This search targets an elastic constant C33 of 129.27 GPa, within 20.00 GPa, among 14 crystals of two elements. Each candidate is calculated separately with SevenNet-0 in SevenNet 0.13.0.

Earlier calculations give the mean nearest-neighbour distance of each candidate:

| candidate | mean nearest-neighbour distance (Å) |
|---|---|
| TiAu8 (I4/mmm) | 2.8815 |
| CuRu (P4/mmm) | 2.5892 |
| SiO2 (P4_2/mnm) | 1.7754 |
| Ta3Cu2 (I4/mmm) | 2.7107 |
| Ni3Ir (R-3m) | 2.5145 |
| Cu2Pt3 (P-3m1) | 2.5395 |
| NbC (WC type) | 2.2890 |
| Al8Co (I4/mmm) | 2.6759 |
| InAs (wurtzite) | 2.6799 |
| Co3Cu2 (P-3m1) | 2.3530 |
| TiCd2 (P6_3/mmc) | 2.8571 |
| PbBi (P4/mmm) | 3.4915 |
| Nb2Mo3 (I4/mmm) | 2.7634 |
| MgB2 (P6/mmm) | 2.0178 |

For crystals of two elements, a lower elastic constant C33 has mostly been found together with a larger mean nearest-neighbour distance, and the selection relies on this. The search begins with CuRu. Its calculated elastic constant C33 is 236.57 GPa. Too high: the next candidate needs a larger mean nearest-neighbour distance. TiCd2, at 2.8571 Å, yields 139.69 GPa. The search concludes with this crystal, which matches the target.